This part looks for the pressure that gives Li2Be2TeC (P4mm) a mean nearest-neighbour distance of 2.05 Å, within 0.01 Å. All runs use PBE in GPAW. We can only run the calculation at 0, 5, 15 and 20 GPa.

We start at 0 GPa, which gives 2.14 Å.

The value so far is too high. Since pressure usually brings the atoms closer together, the next setting to try is 15 GPa, which gave 2.05 Å. That falls within the tolerance, which finishes the search after two runs.